We searched for the strain along [0001] under uniaxial stress that brought the minimum optical phonon frequency of MgO (P6_3/mmc) to 283.9 cm⁻¹, within 0.8 cm⁻¹, using PBE calculations in VASP. Runs could be carried out only at 0, +0.75, +1.5 and +2.25 %.

Starting at 0 %, the calculation returned 287.5 cm⁻¹.

The first result, obtained at the end of the available range, was too high. Only one direction was left to search, and +1.5 % was tried next. It gave 283.4 cm⁻¹.

This was close enough to the target, and we stopped the search at that point.